Looking for the biaxial strain in the (001) plane that gives CsRbI8 (Pc) the wanted in-plane stress

This search looks for the biaxial strain in the (001) plane that brings the in-plane stress of CsRbI8 (Pc) to -0.177 GPa (tolerance 0.020 GPa). Calculations use PBE in VASP. The available settings are limited to -2, -1, +1 and +2 %, and the answer must be sought among these.

The first run, at -1 %, gives -0.082 GPa. With the value too high and knowing that more stretching needs more tensile stress, we step over to -2 %. That run gives -0.176 GPa. That matches -0.177 GPa within the tolerance. Search finished.